# Search over biaxial strain in the (0001) plane for a target density of ZnBeTeSe (P3m1)

It is to be determined at which biaxial strain in the (0001) plane the density of ZnBeTeSe (P3m1) is 5.13 g/cm³, with a tolerance of 0.01 g/cm³. optB88-vdW calculations in SIESTA are used for this. Runs are possible at -1.5, -0.75, 0, +0.75 and +1.5 % and at no other settings.

A first run was made at 0 %, giving 5.03 g/cm³.

With the value so far being too low, the search is moved towards -1.5 %, because stretching a crystal usually lowers its density. This run gives 5.14 g/cm³.

As the target is reached within the tolerance, the search is stopped. Two runs were made in all.

Interpolation between the runs places the exact value of 5.13 g/cm³ at about -1.364 %.